The question is this. At which strain along [010] under uniaxial stress does the density of TiTa3Si8 (C222) reach 7.835 g/cm³, within 0.006 g/cm³? Calculations with r2SCAN in VASP 6.6.1 will answer it. Only the settings -2.4, -1.2, 0, +1.2 and +2.4 % can be computed. Values between them are not available.

The search starts at -2.4 %, which gives 7.913 g/cm³.
So far the result is too high. It is known that stretching a crystal usually lowers its density. The search therefore moves to -1.2 %. The value there is 7.878 g/cm³.
A linear estimate from the last two results points to about +0.3 %. We take the closest setting, 0 %, and obtain 7.852 g/cm³.
A straight line through the two latest results suggests about +0.8 %. Since +1.2 % is the nearest setting, we run there. It gives 7.823 g/cm³.
The target of 7.835 g/cm³ falls between the results of 0 % and +1.2 %, which are adjacent settings. Both miss the tolerance. We therefore report +1.2 % as the closest, with 7.823 g/cm³. A linear estimate gives about +0.7 % for the target.